We look for the thickness of a film with (11-20) faces that brings the minimum direct gap of ZnHgSe2 (R3m) to 1.90 eV, allowing a deviation of 0.04 eV. The runs are HSE06 calculations carried out in VASP. Before these calculations, the structures were relaxed with r2SCAN, which is not the method used for the values themselves. Here the available settings are 4.1, 6.2, 8.3 and 10.4 Å, and results exist for no others.

The first run, at 6.2 Å, gives 2.04 eV. That lies above the target. To learn which way to move, we add a run at 8.3 Å, which gives 1.93 eV. That is close enough to the target, and the search is complete after two runs.